This workflow searches 9 crystals that contain oxygen for one whose effective electron mass equals 0.33 mₑ to within 0.01 mₑ, calculating candidates one after another with optB88-vdW in SIESTA. The geometries entering the workflow had already been relaxed using PBEsol, not the method of the property calculations.

As a starting point, the workflow draws on earlier calculations of the band gap, listed here for every candidate.

```
candidate    structure  band gap (eV)
HfSiSn2O8         P2/m          1.993
MgZnSi2O6           Cm          3.768
BaSrZr2O6         Amm2          3.257
AlGaIn2O6        P-6m2          1.824
AlInO3            C2/m          2.155
MgGa3InCdO8        R3m          1.974
BaSr2Sn3O9      P4/mmm          0.893
CaZr3Pb2O9        P4mm          2.644
YScHf2O7            C2          4.579
```

In earlier results for crystals that contain oxygen, crystals whose band gap is larger mostly have an effective electron mass that is larger, which serves as a guide for the selection.

For BaSr2Sn3O9, the first crystal calculated, the effective electron mass is 0.17 mₑ. With the last result too low, AlInO3 is chosen next for its larger band gap of 2.155 eV. Its calculation gives 0.26 mₑ. The linear estimate from the last two results is a band gap of about 3.137 eV. Among those left, BaSrZr2O6 lies closest (3.257 eV) and gives 0.59 mₑ. A straight line through the last two results puts the target at a band gap of about 2.389 eV. Of the remaining candidates, CaZr3Pb2O9 comes closest with 2.644 eV, and it gives 0.46 mₑ. The search ends here without a match. Taken together, the results so far and the rule that guided the search place the wanted crystal at a band gap between 2.155 eV and 2.644 eV, yet none of the untried candidates falls in that range. The closest result came from AlInO3, at 0.26 mₑ.